Among 16 crystals that contain tungsten, we search for one with a volume per atom of 11.9 Å³ within 0.4 Å³. Candidates are computed one by one using PBEsol in VASP 6.6.1. For every candidate, mean atomic mass is known in advance:

```
candidate,mean atomic mass (u)
AlW3 (Pm-3n),144.6
TaW (P4/nmm),182.4
TaNb2WC4 (Pmm2),74.8
ZrHfW2C2 (P3m1),110.2
WSn2 (P6_422),140.4
Ru3WGe4 (R3),97.2
Ni4WMo3Se16 (C2),82.1
TaWMoSi6 (Cm),69.9
In3W (Fm-3m),132.1
TiWO4 (Pmn2_1),49.3
WSnO5 (C2),54.6
W2Mo5N7 (P-6m2),67.5
TaPt2W5 (P-4m2),186.3
SrWO3 (cubic perovskite),63.9
WMoS3O (Amm2),65.3
VWN2 (Amm2),65.7
```

For crystals that contain tungsten, earlier results show that a higher mean atomic mass mostly goes with a larger volume per atom. This trend guides the choice of the next candidate.

First in line is AlW3, with a volume per atom of 15.2 Å³. Since the value is too high, ZrHfW2C2 is tried next, having a lower mean atomic mass of 110.2 u. It yields 14.0 Å³. Next comes TiWO4, whose mean atomic mass of 49.3 u is closest to the linear estimate of 50.0 u. Its result is 10.8 Å³. Following a straight line through the last two results points to a mean atomic mass of roughly 70.2 u. The nearest candidate, TaWMoSi6 with 69.9 u, gives 13.7 Å³. Linear estimation from the latest pair suggests a mean atomic mass near 57.1 u, so WSnO5 (54.6 u) is next, yielding 11.9 Å³. With this, the crystal sought is found after five runs.